Searching films that contain lithium for a target band gap

The target is a band gap of 2.6 eV, within 0.2 eV. There are 12 films that contain lithium to choose from. Candidates are calculated one by one, using r2SCAN in the unnamed plane-wave code.

Earlier calculations give the mean nearest-neighbour distance of each candidate. The table lists them.

```
candidate          crystal structure    film  mean nearest-neighbour distance (Å)
Li2ClF(11-20)                   P3m1   7.1 Å                               1.9261
Li2O(311)               antifluorite   5.5 Å                               1.7703
Li4CuAuSb2(11-20)                R3m  11.3 Å                               2.6394
LiAg3(10-11)                P6_3/mmc  10.1 Å                               2.7542
LiAlO2(11-20)                   R-3m   8.4 Å                               1.8701
Li2TiF6(001)                P4_2/mnm   9.1 Å                               1.8802
Li2ScInO4(100)                 I-4m2   6.4 Å                               2.0901
LiGeBO4(100)                     I-4  11.3 Å                               1.5705
LiTaO3(11-20)                    R3c  10.3 Å                               1.8886
LiAgCl2(10-10)                  R-3m   8.6 Å                               2.4323
Li2Mg(100)                      Cmcm  12.2 Å                               2.8716
Li2SiO3(110)                  Cmc2_1   9.2 Å                               1.6849
```

Earlier results cover films that contain lithium. In them, the band gap is mostly smaller where the mean nearest-neighbour distance is larger. This helps decide which candidate to try.

The first candidate is Li2ScInO4(100). Its band gap comes out at 3.1 eV. The result is above the target. A crystal with a larger mean nearest-neighbour distance is needed. LiAgCl2(10-10) has a mean nearest-neighbour distance of 2.4323 Å, and it gives 2.4 eV. That is close enough to 2.6 eV. So this crystal is the answer. It took two runs.